The band gap of Ga2O3 (C2/m) depends on the biaxial strain in the (001) plane. Target: 3.52 eV, tolerance 0.05 eV. Each run is an HSE06@PBE calculation in GPAW 26.7.0. Geometry relaxation was done with a different method, PBE, before these calculations. Runs are possible at -1.5, 0, +1.5 and +3 % only.

Run 1 at -1.5 % gives 3.80 eV. The first run used a setting at the end of the range. Its result was too high. Only settings on one side remain. The next run uses +1.5 %. It gives 3.42 eV. Bracket: -1.5 % to +1.5 %. Next setting inside the bracket: 0 %. Result: 3.65 eV. No available setting hits the target. 3.52 eV lies between the results of the adjacent settings 0 % and +1.5 %, and both are outside the tolerance. The nearer one is +1.5 %, at 3.42 eV. A linear estimate places the target at about +0.8 %.